**Screening crystals that contain beryllium for a target effective electron mass**

This search covers 10 crystals that contain beryllium. The target is an effective electron mass of 0.09 mₑ, with a tolerance of 0.02 mₑ, and I calculate the candidates singly with LDA in GPAW 26.7.0. I did not relax the structures in this step. They come from an earlier relaxation with PBEsol. Before choosing, I collected the band gap of each candidate from earlier calculations, as shown in the following table.

| candidate | structure | band gap (eV) |
|---|---|---|
| Zn2BeHgTe4 | C2 | 0.9 |
| LiBeP | P4/nmm | 1.4 |
| Be3CdF8 | C2/m | 5.1 |
| ZnBeHgTe3 | P3m1 | 0.4 |
| ZnBeGaCuS4 | I-4 | 1.9 |
| ZnBeCd2Se4 | Pmm2 | 1.0 |
| Zn2Be2SeS3 | P3m1 | 2.8 |
| BeSO4 | I-4 | 6.8 |
| Be2GaCuS4 | I-42m | 2.2 |
| BeTeO4 | I-4 | 2.7 |

Among crystals that contain beryllium, earlier results show that a larger band gap mostly goes with a larger effective electron mass. I let this guide which candidate to try.

Starting with Zn2Be2SeS3, I get 0.24 mₑ for the effective electron mass. Above target, so the next candidate is LiBeP, with a smaller band gap of 1.4 eV. It gives 0.33 mₑ. Against the rule of thumb, LiBeP took the result further from the target. The band gap is clearly not the only factor, and the search goes on. Since the result is too high, I moved to ZnBeHgTe3, whose band gap is smaller at 0.4 eV. The result is 0.06 mₑ. A straight line through the last two results puts the target at a band gap of about 0.5 eV. Of the remaining candidates, Zn2BeHgTe4 comes nearest (0.9 eV), and it gives 0.08 mₑ. With this result, I have found the crystal I was looking for, after four runs.